### Finding a target transverse speed of sound among crystals that contain indium

Goal: which of 9 crystals that contain indium has a transverse speed of sound of 2.2 km/s, within 0.1 km/s? Transverse speed of sound calculated one candidate at a time, with SevenNet-0 in SevenNet 0.13.0. Candidates and their mean atomic mass, known in advance:

| candidate | mean atomic mass (u) |
|---|---|
| MgZnIn4O8 (F-43m) | 48.35 |
| MgIn2Cd2SiO8 (Cm) | 45.35 |
| Mg6InSn (P4/mmm) | 47.42 |
| AlGaInAs3 (P3m1) | 72.72 |
| InNiCuPd (Pmmm) | 85.87 |
| Ga3InSb2As2 (Cmm2) | 89.67 |
| Al3GaIn2P3N3 (Cm) | 42.94 |
| Sc4InN5 (R-3m) | 36.47 |
| Mg3Sc2Al3InO12 (Cm) | 26.22 |

Earlier results on crystals that contain indium: as the mean atomic mass rises, the transverse speed of sound mostly falls. A higher mean atomic mass usually means a lower transverse speed of sound. This guides which candidate to try.

First calculation, Mg3Sc2Al3InO12: 4.1 km/s.

The value is too high. With a higher mean atomic mass of 72.72 u, AlGaInAs3 is next and gives 2.2 km/s.

That matches the target of 2.2 km/s. This is the crystal we looked for.